Determination of the biaxial strain in the (100) plane at which AlGaIn2O6 (Cm) attains a specified density

Which biaxial strain in the (100) plane gives AlGaIn2O6 (Cm) a density of 5.985 g/cm³, to a tolerance of 0.010 g/cm³? Runs with PBEsol in Quantum ESPRESSO 7.5 settle the question. Calculations are available at the following settings only: -4.5, -3, -1.5 and 0 %.

Starting at -1.5 %, one obtains 5.894 g/cm³. The search has so far produced a value that is too low. Because stretching a crystal usually lowers its density, it proceeds to -4.5 %, where the result is 6.085 g/cm³. A linear estimate from the last two results places the target near -2.9 %. The closest setting that can be used is -3 %, which yields 5.986 g/cm³. The result meets the target within the tolerance, and the search stops here, after three runs.